We have 11 crystals that contain tungsten and want the one whose volume per atom is 11.480 Å³, give or take 0.200 Å³. Each candidate is calculated separately with PBEsol in Quantum ESPRESSO. The table below gives the known mean atomic mass of each candidate.

| candidate | structure | mean atomic mass (u) |
|---|---|---|
| IrW2MoO8 | Cmm2 | 65.32 |
| HfTa2CrW2 | C2/m | 160.01 |
| IrWO5 | Amm2 | 65.15 |
| WSiC2 | R3m | 58.99 |
| Hf3W2MoN6 | P-62m | 90.26 |
| Ti3WO8 | P2/m | 37.95 |
| WO3 | P4/nmm | 57.96 |
| WMo | R-3m | 139.90 |
| TiWN2 | P4/mmm | 64.93 |
| V3W | Fm-3m | 84.17 |
| WMoC2 | P3m1 | 75.95 |

Looking at earlier results for crystals that contain tungsten, the ones with a higher mean atomic mass mostly show a larger volume per atom, so the mean atomic mass serves as a guide in the choice.

I started with HfTa2CrW2, which gives 16.793 Å³. To bring the value down, the next candidate needs a lower mean atomic mass. That is WMoC2, with 75.95 u, which gives 12.294 Å³. A linear estimate from the last two results suggests a mean atomic mass of about 60.74 u. Among those left, WSiC2 is closest with 58.99 u. Its result is 11.515 Å³. So this crystal is the one, found after three runs.